## Finding the share of Si replaced by Ge that gives Co3IrSi4 (R3) a target lattice parameter c

For Co3IrSi4 (R3), we search for the share of Si replaced by Ge that gives a lattice parameter c of 7.90 Å within 0.01 Å, using MACE-MPA-0 in MACE. The data set contains runs at 0, 6.25, 12.5 and 25 % only.

The search begins at 6.25 %, which gives 7.87 Å. Too low, but one run leaves the direction unknown. We therefore run at 12.5 %, which yields 7.90 Å. This value falls within the tolerance of the target, so the search ends here after two runs.